# A search over biaxial strain in the (010) plane for a chosen density of AlAgSeS (Cc)

For AlAgSeS (Cc), the question was at which biaxial strain in the (010) plane its density would equal 4.41 g/cm³, to within 0.01 g/cm³. Runs with PBE in VASP were made to answer it. Runs were possible at -1.5, -0.75, 0, +0.75 and +1.5 % and at no intermediate or further settings.

The search began at 0 %, which gave 4.37 g/cm³. The value so far was too low. Since stretching a crystal usually lowers its density, the next run used -0.75 %, which gave 4.41 g/cm³. The search was therefore finished, having reached 4.41 g/cm³ within the tolerance.